The runs below seek the biaxial strain in the (001) plane at which K3Sb (Fm-3m) has a band gap of 2.78 eV, within 0.01 eV. All of them were carried out with GLLB-SC in GPAW 26.7.0. The geometries come from an earlier relaxation with r2SCAN and were kept as they were for the present calculations. Calculations in this data set can be run only at 0, +1.2, +2.4 and +3.6 %, and no intermediate settings are available.

The first run, at 0 %, gives 2.84 eV. The search began at one end of the settings, where the result turned out too high. Only one direction was left open after that, and the following run, at +2.4 %, gave 2.70 eV. A straight line through the last two runs reaches the target at about +1.0 %. The nearest available setting is +1.2 %, and the run there gives 2.78 eV. That result lies close enough to the target of 2.78 eV, and no further runs were needed.